### Which of the films with (11-20) faces has the electron affinity we are after?

Out of 10 films with (11-20) faces, which one comes to an electron affinity of 1.46 eV, within 0.08 eV? We check the candidates one after another with PBE0@PBE in GPAW. Before these calculations, the structures had been relaxed with PBEsol. From previous calculations, the candidates have these values of band gap:

| candidate | crystal structure | film | band gap (eV) |
|---|---|---|---|
| CsK3Na2Br6(11-20) | – | 7 Å, Na at the surface | 5.7 |
| CdZnS2(11-20) | P3m1 | 7.9 Å | 4.0 |
| Ga3As2P(11-20) | P3m1 | 7.9 Å | 2.4 |
| YAlN2(11-20) | P3m1 | 6.9 Å | 3.6 |
| AlGaSbP(11-20) | R3m | 8.2 Å | 2.1 |
| NaBiTe2(11-20) | R3m | 5.2 Å | 2.2 |
| MgCdS2(11-20) | P3m1 | 6.1 Å | 4.3 |
| ZnSe(11-20) | wurtzite | 6.0 Å | 4.1 |
| Ba2HF3(11-20) | R3m | 6.6 Å | 4.6 |
| NaTaO3(11-20) | R3c | 11.0 Å | 5.5 |

Among films with (11-20) faces, a larger band gap has mostly gone together with a smaller electron affinity in earlier results. That helps decide which candidate to try.

Our first calculation, for Ba2HF3(11-20), gives 0.42 eV. The result is below the target, so we turn to a crystal with a smaller band gap, namely YAlN2(11-20) (3.6 eV), which gives 1.51 eV. With this result, the search is over: this is the crystal we wanted, found after two runs.